Setting the pressure to reach a chosen minimum direct gap in SiGeO4 (Cmmm)

The aim is to find the pressure that gives SiGeO4 (Cmmm) a minimum direct gap of 2.84 eV, to within 0.02 eV. We run calculations with PBE in CP2K to find it. The runs are limited to 0, 2, 4, 6 and 8 GPa.

We start at 6 GPa. The result is 2.74 eV. That is too low. To find out which way to go, we make a second run at 2 GPa. The result is 2.53 eV. A linear estimate from the last two runs gives about 7.9 GPa. The closest setting we have is 8 GPa. The run there gives 2.84 eV. This is within the tolerance, and the search is finished.